### The biaxial strain in the (100) plane at which AlInBiAs (Pmm2) reaches a target volume per atom

The aim of this experiment is to find the biaxial strain in the (100) plane at which AlInBiAs (Pmm2) has a volume per atom of 28.52 Å³, with a tolerance of 0.05 Å³. The runs use PET-MAD-S 1.6+D3(BJ) in UPET. Within this protocol, a run can be made at each of -3, -2, -1 and 0 %, and at no setting outside this list.

A first calculation at 0 % returns 29.56 Å³. So far the result is too high. It is known that stretching a crystal usually gives it more volume. The search therefore continues with -2 %, and the calculation returns 28.84 Å³. A linear estimate from the last two points puts the target near -2.9 %, so the run is made at -3 %, the closest setting available, and gives 28.50 Å³. The deviation from the target is now within the tolerance. The search therefore ends after three runs.